I went looking among 10 crystals that contain indium for one with a band gap of 1.663 eV (tolerance 0.100 eV), running VASP 6.6.1 with PBEsol0 on one candidate after another. The atomic positions and cells were taken from a prior r2SCAN relaxation.

The table below gives the mean atomic mass of each candidate, known before the search.

| candidate | structure | mean atomic mass (u) |
|---|---|---|
| InN | zinc blende | 64.4 |
| AlInO3 | R-3 | 38.0 |
| GaInSb2 | P3m1 | 107.0 |
| InAlN2 | P-4m2 | 42.5 |
| AlGa2In2Sb5 | C222_1 | 100.5 |
| ScIn3N4 | P3m1 | 55.7 |
| LiInS2 | R-3m | 46.5 |
| GaIn3N4 | Pm | 58.8 |
| InCuTe2 | I-42d | 108.4 |
| GaIn4Sb5 | Imm2 | 113.8 |

The choice was guided by earlier results on crystals that contain indium: those with a higher mean atomic mass mostly have a smaller band gap.

The first candidate was AlGa2In2Sb5. Its band gap is 1.196 eV. Too low. Next I took InN, whose mean atomic mass is lower (64.4 u), and got 1.047 eV. This didn't follow the rule: InN took me further from the target. Evidently mean atomic mass doesn't decide everything, so I continued. As the last result was too low, the search moved to a lower mean atomic mass and took LiInS2 (46.5 u), giving 3.276 eV. Following a straight line through the last two results, the target lies at a mean atomic mass of about 59.5 u. The nearest crystal left is GaIn3N4 (58.8 u), and its result was 1.701 eV. That makes this the crystal I was after, matching 1.663 eV closely enough.